The question addressed is which of 9 crystals of space group C222_1 reaches a transverse speed of sound of 3.986 km/s, within 0.050 km/s. The transverse speed of sound is obtained candidate by candidate from PET-MAD-S 1.6 calculations in UPET. The candidates and their mean nearest-neighbour distance, as known from earlier calculations, are given in the table below.

| candidate | mean nearest-neighbour distance (Å) |
|---|---|
| Si4GeSn | 2.4234 |
| BaCaSi4 | 2.6563 |
| AlGa2Sb2As | 2.5422 |
| In3SbP2 | 2.6067 |
| AlGaInSb2P | 2.5662 |
| Al3AsP2 | 2.3887 |
| AlGa2AsN2 | 2.0383 |
| Si2Ge3Sn | 2.4460 |
| BaSrSi4 | 2.7086 |

For crystals of space group C222_1, earlier results indicate that the transverse speed of sound is mostly lower where the mean nearest-neighbour distance is larger. This trend is used to choose the next candidate.

For BaCaSi4, the first candidate, the transverse speed of sound comes out as 2.835 km/s.

As the result falls short of the target, the next candidate should have a smaller mean nearest-neighbour distance. Al3AsP2, at 2.3887 Å, is chosen and yields 3.981 km/s.

The search among the crystals is therefore complete, with this crystal meeting the target of 3.986 km/s.